### Which of the crystals of three elements reaches the wanted minimum direct gap

Which of 13 crystals of three elements has a minimum direct gap of 0.507 eV, within 0.090 eV? The minimum direct gap is calculated with BLYP in VASP, one candidate at a time. The structures come from an earlier relaxation with HSE06. For each candidate, the mean atomic mass is already available:

```json
[
  {"candidate": "Ba4CaO5 (I4/m)", "mean atomic mass (u)": 67},
  {"candidate": "Ba4PbO5 (I4/m)", "mean atomic mass (u)": 84},
  {"candidate": "Ba4CdO5 (I4/m)", "mean atomic mass (u)": 74},
  {"candidate": "ZnGeO3 (R-3)", "mean atomic mass (u)": 37},
  {"candidate": "GaAlSb2 (I-42d)", "mean atomic mass (u)": 85},
  {"candidate": "Ge2Bi2S5 (Cm)", "mean atomic mass (u)": 80},
  {"candidate": "ZnGeS3 (R-3)", "mean atomic mass (u)": 47},
  {"candidate": "Ba4SrO5 (I4/m)", "mean atomic mass (u)": 72},
  {"candidate": "HfTi3O8 (Immm)", "mean atomic mass (u)": 38},
  {"candidate": "Ge2Bi2Se5 (Cm)", "mean atomic mass (u)": 106},
  {"candidate": "BaMg2As2 (P-3m1)", "mean atomic mass (u)": 67},
  {"candidate": "Ba4MgO5 (I4/m)", "mean atomic mass (u)": 65},
  {"candidate": "Ge2Bi2Te5 (Cm)", "mean atomic mass (u)": 133}
]
```

The search relies on a trend seen in earlier results for crystals of three elements. Those with a higher mean atomic mass mostly have a smaller minimum direct gap.

The first calculation, for Ba4MgO5, gives 2.494 eV. The result is above the target. A crystal with a higher mean atomic mass is next, Ge2Bi2Te5 at 133 u, and it gives 0.418 eV. That matches the target of 0.507 eV, so this is the crystal sought. The search stops here.